**The share of Zn replaced by Mg required for a chosen longitudinal speed of sound in Zn2SnO4 (spinel)**

Our task is to locate the share of Zn replaced by Mg that brings the longitudinal speed of sound of Zn2SnO4 (spinel) to 6.616 km/s, within 0.060 km/s, by means of PBE calculations in the unnamed plane-wave code. Calculations are available only at the following settings: 0, 25, 50, 75 and 100 %.

The first run, at 25 %, gives 6.079 km/s. This value is too low. One run alone cannot show which way to go, so we next calculate at 0 %, with the result 5.849 km/s. A linear estimate from the last two results places the target near 83 %. We therefore run at 75 %, the nearest setting available, and obtain 6.634 km/s. This value is close enough to 6.616 km/s, and the search is complete after three runs.

The runs described above are collected in the following table, in the order in which they were carried out.

| share replaced (%) | longitudinal speed of sound (km/s) |
|---|---|
| 25 | 6.079 |
| 0 | 5.849 |
| 75 | 6.634 |